This section describes a search for the pressure that brings the band gap of AlGaAu2S4 (I-4) to 1.433 eV, with a tolerance of 0.020 eV. All runs use GLLB-SC in GPAW 26.7.0. The crystal structures used here had been relaxed beforehand with PBE. Runs are restricted to the settings 0, 1.5, 3, 4.5 and 6 GPa.

A first calculation at 0 GPa yields 1.164 eV. With the first run made at a limit of the range and its value too low, settings on only one side are left for consideration. 3 GPa is selected next. The result is 1.341 eV. From a linear estimate based on the last two results, the target is expected near 4.6 GPa. The closest setting that can be used is 4.5 GPa, where 1.421 eV is obtained. With this result inside the tolerance, the search is complete after three runs.